Calculations with B1WC in VASP were used to determine the share of Hf replaced by V at which HfO2 (P4_2/nmc) attains a gap between filled and empty levels of 2.260 eV, within 0.060 eV. The crystal structures used here had previously been relaxed with HSE06. Within this study, runs can be made at 0, 6.25, 12.5 and 25 % and at no other setting.

The first run, at 6.25 %, gives 2.406 eV.

This is too high. Since one run does not show which direction to take, a second run was made at 12.5 %, giving 2.238 eV.

After two runs, the setting 12.5 % gives 2.238 eV, which meets the target of 2.260 eV.